# Finding the pressure that gives Al2GaInN4 (P-6m2) a wanted minimum direct gap

At which pressure does the minimum direct gap of Al2GaInN4 (P-6m2) reach 2.45 eV, within 0.01 eV? We answer this with r2SCAN+D3(BJ)-ATM+SOC calculations in the unnamed code. Keep in mind that runs can be done at 0, 2, 4, 6 and 8 GPa and nowhere in between.

Start with 4 GPa: the result is 2.33 eV.

We are too low, and a single run says nothing about the direction. So we also run at 8 GPa, which gives 2.45 eV.

The result is within the tolerance, so no more runs are needed. The search took two runs.